At which pressure does Ge2Sb2Te3S2 (Cm) attain a volume per atom of 26.32 Å³ within 0.20 Å³? I address this question with r2SCAN in VASP. Calculations were feasible at 0, 2, 4 and 6 GPa and at no other setting.

A first calculation at 6 GPa results in 25.34 Å³. At this point my result was too low. It is known that pressure lowers the volume per atom, so the next setting I chose was 2 GPa, and it yielded 27.79 Å³. The last two runs, joined by a straight line, put the target at roughly 4.4 GPa. At 4 GPa, the nearest available setting, I find 26.32 Å³. The result agrees with 26.32 Å³ within the tolerance, which concluded the search. In total I made three runs.